The following question is considered: which of 10 crystals of three elements has an effective hole mass of 0.79 mₑ, within 0.04 mₑ? The effective hole mass is obtained with LDA in CP2K, one candidate after another. Prior to these calculations, the structures had been relaxed with PBE.

For each candidate, the band gap has already been calculated. The values are given below.

```
candidate	structure	band gap (eV)
B3SbP2	Cc	0.92
ScInO3	R-3	2.93
FeAsO3	R3m	0.97
Al2GaN3	Pm	3.05
Sc4Zr3O12	R-3	3.74
Ti2Si3C5	R3m	0.97
GaAlN2	Pmn2_1	2.75
Al7GaN8	P3m1	3.40
MgZn4O5	I-4m2	0.89
Rb3NaH4	Pmmm	1.69
```

The selection makes use of the observation, from earlier results for crystals of three elements, that a larger band gap is mostly accompanied by a larger effective hole mass.

1. As the first candidate, GaAlN2 is taken. Its effective hole mass comes out as 0.60 mₑ.
2. This result is too low, so a crystal with a larger band gap is taken next: Al2GaN3, with a band gap of 3.05 eV. It gives 0.60 mₑ.
3. The value is too low. The next candidate is therefore Al7GaN8, whose band gap is larger, at 3.40 eV, and for which 0.78 mₑ is obtained.

With 0.78 mₑ, Al7GaN8 meets the target of 0.79 mₑ, after three runs.